This section follows a search for the pressure that brings the lattice parameter a of CdO (rock salt) to 4.681 Å, with a tolerance of 0.004 Å, based on r2SCAN runs in VASP. Runs are available at 0, 2, 4, 6 and 8 GPa and at no other settings, which means the setting in question can only be one of these.

The initial run is made at 6 GPa and gives 4.665 Å. It is known that pressure usually shortens the lattice parameters. With the current value too low, this pointed the search toward 2 GPa, and the run there gave 4.702 Å. A linear estimate from the last two results places the target near 4.3 GPa. The closest setting available is 4 GPa, where the value is 4.683 Å. The result is within the tolerance of the target, which concludes the search.